The question addressed is at which biaxial strain in the (010) plane the strain normal to the plane of W6Mo (Fmmm) comes to -1.153 %, within 0.200 %. It is answered with PET-OMat-S calculations in UPET 0.3.1. Only the settings -2, -1, +1 and +2 % are available for runs.

The initial calculation is performed at -2 % and yields 1.699 %.

The value obtained so far is too high. Since a crystal that is stretched in a plane usually gets thinner across it, -1 % was run next, and 0.843 % was obtained.

From a straight line through the two most recent results, the target is expected near +1.3 %. At +1 %, the closest available setting, -0.828 % is obtained.

The last step went the right way but not far enough, so +2 %, further on, is run next. It gives -1.648 %.

Neither +1 % nor +2 % gives a result within the tolerance, although the target of -1.153 % lies between them and no setting exists between the two. The best of them is +1 %, at -0.828 %. A straight line between their results meets -1.153 % at about +1.4 %.